**Adjustment of the strain normal to the plane of HfTiTaN3 (P-3m1) by biaxial strain in the (0001) plane**

This entry records the search for the biaxial strain in the (0001) plane at which the strain normal to the plane of HfTiTaN3 (P-3m1) reaches -0.714 %, within 0.100 %. Each run is an LDA calculation performed in the unnamed plane-wave code. Calculations are available only at the following settings: -1.5, -0.75, +0.75 and +1.5 %.

The first run, at +1.5 %, gives -1.454 %. So far the result is too low. It is known that a crystal that is stretched in a plane usually gets thinner across it. The search therefore moves to -0.75 %, which yields 0.689 %. Linear estimation from the two latest results suggests a setting of about +0.72 %. The nearest one available, +0.75 %, returns -0.705 %. This value meets the target of -0.714 % within the tolerance, which concludes the search.

A complete list of the runs, arranged in the order in which they were made, is given in the table below.

| strain (%) | normal strain (%) |
|---|---|
| 1.5 | -1.454 |
| -0.75 | 0.689 |
| 0.75 | -0.705 |